Using PET-OMat-S in UPET, we calculate the transverse speed of sound of 15 crystals that contain carbon, one at a time, until we find one at 4.629 km/s within 0.100 km/s. Here is the mean atomic mass of each candidate, known before the search begins.

| candidate | structure | mean atomic mass (u) |
|---|---|---|
| Al8Ge3C3 | C2/m | 33.6 |
| TiTaVC3 | I4mm | 52.6 |
| Ta2MoC3 | P-3m1 | 82.3 |
| In2Co6CN | Fm-3m | 60.9 |
| La3AlC | Pm-3m | 91.1 |
| SiGe4Sn3C8 | Fmm2 | 48.2 |
| Nb5C6 | P6_3/mcm | 48.8 |
| CrMoCN | P3m1 | 43.5 |
| Al4SeC2S | I-4 | 30.4 |
| LaYNi2C4 | Pmm2 | 49.2 |
| Si3GeC2 | C222_1 | 30.2 |
| Si7Ge3C2 | Cm | 36.5 |
| Ta3SiC4 | P-43m | 77.4 |
| Si3Ge4SnC8 | Fmm2 | 36.8 |
| Nb6C5N | P-31m | 52.6 |

Among crystals that contain carbon, a higher mean atomic mass usually goes with a lower transverse speed of sound, according to earlier results. This helps us decide which candidate to try next.

1. The first candidate is Al8Ge3C3, and its transverse speed of sound comes out at 3.022 km/s.
2. The value lies below the target, so we turn to Si3GeC2, whose mean atomic mass of 30.2 u is lower. It comes out at 5.433 km/s.
3. That is too high, so next we take a crystal with a higher mean atomic mass: Al4SeC2S, whose mean atomic mass is 30.4 u. It gives 4.586 km/s.

This crystal matches the target of 4.629 km/s, so the search ends after three runs.